This search goes through 16 crystals with the Heusler structure to find one with a density of 7.095 g/cm³ within 0.300 g/cm³. The calculations use SevenNet-l3i5 in SevenNet, one crystal at a time.

Known values of the mean atomic mass for the candidates are collected in this table.

| candidate | mean atomic mass (u) |
|---|---|
| CoNi2Si | 51.1 |
| Co2PdGe | 74.2 |
| Ru2SiAs | 76.3 |
| Co2PtGe | 96.4 |
| MnCo2Ge | 61.4 |
| NbAlW2 | 121.9 |
| TiTa2W | 148.4 |
| Cu2AgSn | 88.4 |
| LiGa2Pd | 63.2 |
| Co2NiGe | 62.3 |
| Mg2PdPt | 87.5 |
| InNi2Re | 104.6 |
| VCo2Si | 49.2 |
| Li2InCd | 60.3 |
| CoRu2Sn | 94.9 |
| Ta2RuW | 161.7 |

In earlier results for crystals with the Heusler structure, crystals with a higher mean atomic mass were mostly found to have a higher density. This is taken into account when selecting the next candidate. We start with Co2PtGe, which gives 12.493 g/cm³. To bring the value down, we go to a lower mean atomic mass. The candidate CoNi2Si, at 51.1 u, gives 8.108 g/cm³. Since the value is too high, the next candidate is VCo2Si, with a lower mean atomic mass of 49.2 u. Its result is 7.155 g/cm³. This crystal therefore meets the requirement, which completes the search.